Screening of crystals with the rock-salt structure for a target maximum zone-centre phonon frequency without LO shift

This section describes a search among 13 crystals with the rock-salt structure for a maximum zone-centre phonon frequency without LO shift of 445 cm⁻¹ (tolerance 10 cm⁻¹). Candidates were calculated sequentially with SevenNet-l3i5 in SevenNet 0.13.0.

For reference, the values of bulk modulus obtained in earlier calculations are summarised below for all candidates.

| candidate | bulk modulus (GPa) |
|---|---|
| ZrN | 240 |
| YN | 155 |
| HfN | 259 |
| YP | 94 |
| VN | 326 |
| InAs | 58 |
| ZrC | 224 |
| CuO | 172 |
| LaTe | 53 |
| LaSe | 75 |
| LaS | 83 |
| YSb | 61 |
| AlN | 269 |

For crystals with the rock-salt structure, earlier calculations indicate that the maximum zone-centre phonon frequency without LO shift is mostly higher where the bulk modulus is higher. This relation informed the order in which candidates were examined. The first candidate is CuO, for which the maximum zone-centre phonon frequency without LO shift comes out at 338 cm⁻¹. This is too low, so a crystal with a higher bulk modulus was chosen next: HfN, with a bulk modulus of 259 GPa. It gives 439 cm⁻¹. This is the crystal sought, identified after two runs.